Picking one of the crystals of space group Imm2 by its minimum direct gap

Which of 9 crystals of space group Imm2 has a minimum direct gap of 0.85 eV, within 0.04 eV? We calculate the minimum direct gap with PBE in VASP 6.6.1, one candidate at a time. The structures used here come from an earlier relaxation with PBEsol.

For each candidate we already know the mean atomic mass. The table lists it.

| candidate | mean atomic mass (u) |
|---|---|
| KLiGe2 | 47.8 |
| Al3In2P5 | 46.5 |
| CsLiGe2 | 71.3 |
| AlGaInSb3 | 96.1 |
| Al5As2P3 | 37.8 |
| RbLiGe2 | 59.4 |
| SiGe | 50.4 |
| ScAlInN3 | 38.1 |
| Si3Ge7 | 59.3 |

To choose, we use what earlier results show for crystals of space group Imm2. Those with a higher mean atomic mass mostly have a smaller minimum direct gap. Our first calculation is for SiGe. It gives 1.11 eV. We are above the target. So we look for a higher mean atomic mass. RbLiGe2, at 59.4 u, gives 0.83 eV. The calculation for RbLiGe2 gives 0.83 eV, which meets the target. The search took two runs.